Target: a uniaxial stress of −9.1 GPa (within 0.8 GPa) for Zr3CN2 (Immm). The strain along [001] under uniaxial stress is varied and each setting is calculated with PBEsol in VASP. The entries for this crystal cover -2, -1, +1 and +2 % and no other settings.

Starting at +1 %, the run gives 4.0 GPa.

The last result is too high. As more stretching needs more tensile stress, the next candidate is −1 %, whose run gives −4.2 GPa.

The last two results, joined by a straight line, point to about −2.2 %. At −2 %, the nearest setting, the result is −8.6 GPa.

This is within the tolerance of the target, and the search ends after three runs.